**Finding the biaxial strain in the (100) plane that gives GeO2 (rutile) a target band gap**

For GeO2 (rutile), I searched for the biaxial strain in the (100) plane that brings the band gap to 1.02 eV ± 0.01 eV. All runs used PBE in GPAW 26.7.0. Calculations can be carried out at 0, +0.8, +1.6 and +2.4 % and at no other setting.

Starting point: 0 %, result 1.14 eV.

Because the first result was too high at the extreme setting, only one side of the range is left to search. I took +0.8 % next and obtained 1.02 eV. The result lies within the tolerance of the target, so no further runs are needed.